Task: find the biaxial strain in the (0001) plane at which ZnS (P6_3mc) has a minimum direct gap of 2.49 eV (tolerance 0.01 eV). Calculations are run with r2SCAN+rVV10 in VASP. The crystal structures had been relaxed beforehand with PBE. The available settings are limited to -1.6, -0.8, 0, +0.8 and +1.6 %.

At 0 %, 2.54 eV is obtained.

This is too high. The direction is not known from one run, so a second run is made at -0.8 %. It gives 2.56 eV.

A straight line through the last two runs reaches the target at about +2.00 %. The nearest available setting, +1.6 %, gives 2.40 eV.

The target lies between the results at 0 % and +1.6 %, so +0.8 % is taken next. It gives 2.49 eV.

The value is within the tolerance, and the search was stopped here, after four runs.